Searching crystals of space group Cm for a target effective electron mass

This search looks among 13 crystals of space group Cm for one whose effective electron mass equals 0.38 mₑ, within 0.02 mₑ. Candidates are calculated one after the other with r2SCAN in the unnamed plane-wave code. Earlier calculations provide the band gap for every candidate, as shown in the following table.

| candidate | band gap (eV) |
|---|---|
| YAl2InO6 | 3.37 |
| YAlGaN3 | 2.69 |
| Mg2Zn4Te3S3 | 1.24 |
| Sc2SiSnO7 | 4.72 |
| Ga3In4AsP6 | 1.21 |
| AlGa2Cd3Sb3Te3 | 0.64 |
| AlGa3PN3 | 0.42 |
| ScAl2InO6 | 4.01 |
| AlGaIn2Se6 | 0.95 |
| MgCd4Te4S | 1.35 |
| Y3Ga2InN6 | 1.67 |
| CaMg5Se6 | 3.30 |
| AlGa3B2P6 | 1.16 |

Earlier results for crystals of space group Cm show that those with a larger band gap mostly have a larger effective electron mass. The next candidate is chosen with this in mind.

The first crystal to be calculated is MgCd4Te4S, and the result is 0.13 mₑ. The last result falls short of the target, so YAl2InO6 is calculated next, with a larger band gap of 3.37 eV. It gives 0.35 mₑ. To bring the value up, the next candidate should have a larger band gap. The choice is ScAl2InO6, at 4.01 eV, which gives 0.38 mₑ. This crystal is the one that was looked for, so the search ends here.